Among 15 crystals of space group R3, I looked for one with a volume per atom of 36.1 Å³, within 1.0 Å³, calculating one at a time with PET-OMat-S+D3(BJ) in UPET 0.3.1.

Each candidate's mean atomic mass was known in advance:

| candidate | mean atomic mass (u) |
|---|---|
| YGaIn2O6 | 48.4 |
| TaNbAg2O6 | 58.6 |
| ZrZnI6 | 114.8 |
| Li7VO6 | 14.0 |
| Y2GaN3 | 48.3 |
| AlIn2N3 | 49.8 |
| SnPbBr6 | 100.7 |
| Zr3Si3N8 | 33.6 |
| AlGa4InAs6 | 72.5 |
| AlGa4InP6 | 50.5 |
| Li7BiO6 | 25.3 |
| SnPbCl6 | 67.3 |
| Li7TaO6 | 23.3 |
| Co4Sb3AsS4 | 67.0 |
| Li2ZrTeO6 | 32.9 |

Earlier results for crystals of space group R3 show that those with a higher mean atomic mass mostly have a larger volume per atom as well, so I used that to guide the choice.

The first candidate was Li7VO6, and its volume per atom came out as 8.4 Å³. Too low, so I picked ZrZnI6, whose mean atomic mass of 114.8 u is higher. Its result was 36.4 Å³. That puts it within the tolerance, so I stopped the search with this crystal.